The aim was to find which of 10 crystals of three elements had a minimum direct gap of 6.129 eV, within 0.200 eV. The minimum direct gap was calculated for one candidate at a time with GLLB-SC in GPAW. These calculations used structures relaxed previously with PBE+D3(BJ).

Known values of the mean atomic mass for the candidates were as follows:

| candidate | mean atomic mass (u) |
|---|---|
| BaSnF4 (P4/nmm) | 55.3 |
| Ga3InS4 (P3m1) | 56.5 |
| ZnCd2Cl6 (P-3m1) | 55.9 |
| In2SeS (P-6m2) | 85.2 |
| TiBrN (Pmmn) | 47.3 |
| BiSbS3 (Cm) | 85.4 |
| HfSnSe4 (P-3m1) | 102.2 |
| AlOF (Pmmn) | 20.7 |
| MgZrO3 (P4mm) | 32.7 |
| HfSn2S6 (C2/m) | 67.6 |

Among crystals of three elements, earlier results had shown that the minimum direct gap was mostly smaller where the mean atomic mass was higher. The candidates were picked with this in mind.

For HfSnSe4, the first candidate, the minimum direct gap came out as 1.521 eV. The value was below the target. A lower mean atomic mass was needed, and HfSn2S6, at 67.6 u, gave 1.845 eV. Since the value fell short of the target, MgZrO3, with its lower mean atomic mass of 32.7 u, was taken next, giving 6.328 eV. This was the crystal that was sought, and the search stopped after three runs.